Among 13 crystals of four elements, a crystal with an effective electron mass of 0.867 mₑ within 0.030 mₑ is sought. The effective electron mass is calculated for one candidate at a time, with WC in SIESTA. The minimum direct gap of each candidate is known from earlier calculations and is listed below.

```
candidate     structure  minimum direct gap (eV)
Y2AlInN4           P3m1                     1.18
Mg3Hg2SeS4          R3m                     0.34
Zn2Al3GaO8         R-3m                     3.58
InCdS2Cl           P2/m                     0.84
K2BaGeO4            I-4                     3.02
Cs2LiLuCl6         R-3m                     5.13
KLaZr2O6           Amm2                     3.27
Al4In2Sb3As3         Cm                     0.33
Cs2GeSnBr6         P4/m                     0.36
MgZnCdS3           P3m1                     1.79
ScCdS2Cl           P2/m                     1.08
BeCdNCl            P3m1                     0.57
BaSrZr2O6          Amm2                     3.43
```

The choice is guided by earlier results for crystals of four elements, in which a larger minimum direct gap mostly came with a larger effective electron mass.

A value of 0.202 mₑ is calculated for the first candidate, BeCdNCl. With the result too low, Zn2Al3GaO8 is calculated next, as its minimum direct gap of 3.58 eV is larger. The value obtained is 0.312 mₑ. As the last value lies below the target, Cs2LiLuCl6, with a larger minimum direct gap of 5.13 eV, follows. It yields 1.342 mₑ. No crystal was found. The minimum direct gap sought was narrowed to the range from 3.58 eV to 5.13 eV by the results and the guiding rule, and no untried candidate falls within it. The closest value, 1.342 mₑ, was recorded for Cs2LiLuCl6.